We look for the share of Ti replaced by Hf that brings the mean nearest-neighbour distance of TiSiO4 (P2) to 1.709 Å, to within 0.002 Å, calculating with PBEsol in VASP 6.6.1. The settings available for the runs were 0, 33.3, 66.7 and 100 %, and no others.

The search begins at 66.7 %, with a result of 1.689 Å.

The value is below the target. With only one run we cannot tell which direction helps, so we try 100 % as well, which gives 1.709 Å. The result is within the tolerance, so the search is complete after two runs in total.